For CdSnO2 (P4mm), we look for the pressure that brings the change in volume per atom to -5.0 %, within 0.4 %. The runs are done with PBE+D3(BJ) in Quantum ESPRESSO. Runs can only be done at 1.5, 3, 4.5 and 6 GPa. Nothing in between is available.

At 4.5 GPa, the first calculation yields -10.8 %. With the value too low and no trend from one run, the next calculation at 3 GPa gives -8.0 %. A straight line through the two latest runs crosses the target at about 1.4 GPa. The run at 1.5 GPa, nearest to this, gives -4.7 %. That is close enough to the target of -5.0 %, so the search stops here after three runs.